A screen of films with (111) faces by surface energy

To find a crystal with a surface energy of 1.5 J/m² within 0.1 J/m² among 11 films with (111) faces, candidates are calculated one after another with PET-MAD-S 1.6 in UPET.

Earlier calculations provide the mean nearest-neighbour distance of all candidates, as summarized below.

| candidate | crystal structure | film | mean nearest-neighbour distance (Å) |
|---|---|---|---|
| TiZn3(111) | Cu3Au type | 4.5 Å | 2.5576 |
| Ga2Au(111) | antifluorite | 7.0 Å | 2.6094 |
| Sc3In(111) | Cu3Au type | 5.2 Å | 3.0947 |
| TaCo3(111) | Cu3Au type | 4.2 Å | 2.3996 |
| LaBi3(111) | Cu3Au type | 8.7 Å | 3.3163 |
| ScIr3(111) | Cu3Au type | 9.0 Å | 2.7132 |
| LuGa3(111) | Cu3Au type | 4.8 Å | 2.6942 |
| CoSi2(111) | fluorite | 9.2 Å | 2.2828 |
| Al(111) | fcc | 14.0 Å | 2.8244 |
| Cs2HfCl6(111) | Fm-3m | 11.9 Å | 2.7149 |
| LiCd(111) | Fd-3m | 3.9 Å | 2.7304 |

For films with (111) faces, earlier results link a larger mean nearest-neighbour distance with a lower surface energy in most cases, which indicates where to look next. The first candidate is LiCd(111), with a surface energy of 0.6 J/m². With the result below the target, the search moves to a smaller mean nearest-neighbour distance and takes CoSi2(111) (2.2828 Å), which gives 1.5 J/m². With this result the crystal sought is found, and no further candidates are examined.